### Tuning the density of CaC2 (I4/mmm) by biaxial strain in the (100) plane

CaC2 (I4/mmm): which biaxial strain in the (100) plane gives a density of 2.277 g/cm³, to within 0.004 g/cm³? Calculations with PBEsol in Quantum ESPRESSO should answer this. Only 0, +0.8, +1.6 and +2.4 % can be run, and nothing else is available.

Began at 0 % and got 2.305 g/cm³. +0.8 % next, because the value is too high and stretching a crystal usually lowers its density. Result: 2.277 g/cm³. This is close enough to 2.277 g/cm³, so the search ends here, after two runs.